For HfTiW2O8 (P2/m), the biaxial strain in the (001) plane is changed until the strain normal to the plane is -1.71 %, within 0.30 %. All runs are done with r2SCAN in VASP 6.6.1. Only the values -2.4, -1.2, +1.2 and +2.4 % can be sampled in the calculations.

The first run, at +2.4 %, gives -3.25 %. The value is too low at this point. We moved to -1.2 %, since a crystal that is stretched in a plane usually gets thinner across it. The new value is 1.59 %.

The last two runs, joined by a straight line, point to about +1.3 %. At +1.2 %, the nearest available setting, the result is -1.59 %. This meets the target of -1.71 % within the tolerance. The search ends.